# Finding the pressure that gives Ta2NbW2C5 (R-3m) a wanted change in volume per atom

For Ta2NbW2C5 (R-3m) I look for the pressure that brings the change in volume per atom to -2.8 % within 0.1 %. The runs are CHGNet 0.3.0 calculations done in the chgnet package. Calculations can be done at 2.5, 5, 7.5 and 10 GPa and at no other settings.

The run at 2.5 GPa comes first and gives -1.0 %. The first run used a setting at one end of the available range, and its result was too high. Only the settings on one side of it are left, so I run 5 GPa next. It gives -1.9 %. On a straight line through the last two runs the target lies at about 7.5 GPa, so I go to 7.5 GPa, the nearest setting on offer. It gives -2.7 %. This meets the target of -2.8 % within the tolerance, so no further run is needed.